Among films with (100) faces that contain molybdenum, one crystal with the wanted surface energy

This search covers 10 films with (100) faces that contain molybdenum. The target is a surface energy of 2.6 J/m², within 0.1 J/m², calculated with SevenNet-l3i5 in SevenNet for one candidate at a time. Values of mean nearest-neighbour distance from prior calculations are available for all candidates:

| candidate | crystal structure | film | mean nearest-neighbour distance (Å) |
|---|---|---|---|
| Ti3MoN2(100) | Imm2 | 4.1 Å | 2.0309 |
| WMoN2(100) | Imm2 | 4.3 Å | 2.0719 |
| Ni4Mo(100) | I4/m | 5.7 Å | 2.4268 |
| TiMoSi2(100) | Pmn2_1 | 3.9 Å | 2.5120 |
| NbMo(100) | Cmmm | 11.3 Å | 2.7176 |
| MoO2(100) | P4_2/mnm | 11.7 Å | 1.9997 |
| WMoN(100) | I-4m2 | 4.2 Å | 2.0338 |
| MoP2(100) | Cmc2_1 | 9.4 Å | 2.2570 |
| MoSi2(100) | I4/mmm | 6.4 Å | 2.4950 |
| WMo(100) | Cmmm | 9.4 Å | 2.6737 |

For films with (100) faces that contain molybdenum, previous results indicate that the surface energy is mostly higher where the mean nearest-neighbour distance is larger. Candidates are chosen accordingly.

The first candidate is MoO2(100), whose surface energy comes out as 1.4 J/m².

The result falls short of the target, so the search turns to a larger mean nearest-neighbour distance. With Ni4Mo(100), whose mean nearest-neighbour distance is 2.4268 Å, the value is 2.6 J/m².

This matches the target of 2.6 J/m² within the tolerance, so the search is complete.